Choice of a crystal with a prescribed effective hole mass from crystals that contain zinc

Among 10 crystals that contain zinc, one with an effective hole mass of 0.257 mₑ, within 0.040 mₑ, was sought by calculating candidates in sequence with SIESTA and optB88-vdW.

The table below lists the minimum direct gap of each candidate, taken from earlier calculations.

```
candidate   structure  minimum direct gap (eV)
Zn2AlPN4          I-4                     3.53
Zn2Cd3HgS6       P3m1                     0.75
Zn6Se5S            R3                     1.31
ZnSiN2           R-3m                     2.78
Zn4TeSe3          R3m                     0.44
MgZnO2          P-6m2                     2.07
Ca2ZnCl6         C2/m                     4.40
CaZnO2       I4_1/amd                     2.94
Zn5SeS4         I-4m2                     1.81
Zn2SiO4          Cmmm                     2.09
```

Earlier results for crystals that contain zinc show that those with a larger minimum direct gap mostly have a larger effective hole mass, and I used this to guide the choice. I began with Zn5SeS4, which gave 0.372 mₑ. To bring the value down, I chose Zn6Se5S, whose minimum direct gap is smaller at 1.31 eV. Its result was 0.290 mₑ. Its value matches the target of 0.257 mₑ within the tolerance, so this is the crystal I was looking for.